### Searching crystals that contain aluminium for a target Young's modulus

One at a time, 13 crystals that contain aluminium are calculated with PET-OMat-S in UPET until one reaches a Young's modulus of 160 GPa, within 10 GPa. The table lists the formation energy for each candidate, taken from earlier calculations.

| candidate | structure | formation energy (eV/atom) |
|---|---|---|
| AlGa4Sb3P2 | R3m | −0.1789 |
| Al5Cu4Pt | C2/m | −0.3884 |
| AlGaIn2Sb4 | Fmm2 | −0.1189 |
| AlCu2Ir | R3m | −0.2431 |
| Y2Sc3AlN6 | Cm | −1.6718 |
| AlGaCo2Cu2Ru2 | P4mm | −0.0104 |
| Al3Co4Si | R3 | −0.4909 |
| Al6CoNi4Pt | P4/mmm | −0.6884 |
| ScAl3Ga4S12 | R3 | −0.8433 |
| Ti3Al2W3C4 | P-3m1 | −0.5009 |
| AlNi4Ge3 | Im-3m | −0.2047 |
| YSc2AlN4 | I4/mmm | −1.5771 |
| Li2AlGaGe2 | F-43m | −0.2899 |

Earlier results for crystals that contain aluminium show that a higher formation energy mostly goes with a lower Young's modulus. This guides the choice. First calculated is AlCu2Ir: 99 GPa. This is too low, so the next candidate has a lower formation energy: Al3Co4Si, at −0.4909 eV/atom. It gives 216 GPa. By a linear estimate from the last two results, the target lies near a formation energy of −0.3723 eV/atom. The closest candidate left is Al5Cu4Pt (−0.3884 eV/atom), which yields 159 GPa. That matches the target of 160 GPa, so this is the crystal sought. The search ends after three runs.